At which share of Hf replaced by Zr does the transverse speed of sound of Hf3AlN (Cmcm) reach 4.061 km/s, within 0.050 km/s? r2SCAN calculations in the unnamed plane-wave code answer this. Only 0, 33.3, 66.7, 83.3 and 100 % are available as settings for the runs.

We start at 66.7 % and obtain 3.572 km/s. This falls short of the target, and one point cannot tell the direction. A second run at 0 % gives 3.058 km/s.

That moves away from the target, so the next run is at 83.3 %, in the opposite direction, and yields 3.788 km/s. Still short of the target, we step further to 100 %, which returns 4.043 km/s. That is close enough to the target 4.061 km/s, and the search ends. It takes four runs in total.

The following table collects the runs in the sequence in which they are carried out.

| share replaced (%) | transverse speed of sound (km/s) |
|---|---|
| 66.7 | 3.572 |
| 0 | 3.058 |
| 83.3 | 3.788 |
| 100 | 4.043 |